Tuning the volume per atom of WS2 (R3m) by biaxial strain in the (10-10) plane

At what biaxial strain in the (10-10) plane does the volume per atom of WS2 (R3m) reach 17.53 Å³, within 0.06 Å³? To be settled by GFN1-xTB calculations in tblite 0.8.0. Possible settings for the runs: -2, -1, 0, +1 and +2 % only.

Starting at 0 % gives 16.94 Å³.

The result is too low, and stretching a crystal usually gives it more volume. Moved to +2 % accordingly, which gives 17.54 Å³.

This is close enough to 17.53 Å³, so the search ends here, after two runs.